### Selecting from crystals of space group P4/mmm by target maximum zone-centre phonon frequency without LO shift

Calculations with MACE-MPA-0 in MACE 0.3.16 are run on one candidate at a time to find which of 13 crystals of space group P4/mmm has a maximum zone-centre phonon frequency without LO shift of 313.88 cm⁻¹, within 20.00 cm⁻¹.

Earlier calculations give the following volume per atom for each candidate.

\begin{tabular}{lr}
\hline
candidate & volume per atom (Å³) \\
\hline
Ti5Al6Rh & 15.77 \\
Ta2MnFe & 14.27 \\
LiPd4Bi2P & 24.60 \\
Zn2Cd2SO3 & 13.92 \\
Ru2SnPb3O9 & 13.26 \\
BaNb2SnO6 & 14.13 \\
Ti2AlCo & 14.42 \\
Fe2Co2NiPd & 12.24 \\
Ti2Al5Ru & 15.36 \\
IrRuSi2 & 12.89 \\
BaHfTi2O6 & 12.19 \\
Zn4Bi2S & 25.47 \\
La2LuScO6 & 14.30 \\
\hline
\end{tabular}

Earlier results suggest that, within crystals of space group P4/mmm, the maximum zone-centre phonon frequency without LO shift is mostly lower where the volume per atom is larger. This informs the next choice.

1. First comes BaNb2SnO6. Its maximum zone-centre phonon frequency without LO shift is 457.14 cm⁻¹.
2. Above target. Next is Ti5Al6Rh, whose volume per atom is larger, at 15.77 Å³. It returns 327.38 cm⁻¹.

This crystal is the one sought, and the search ends.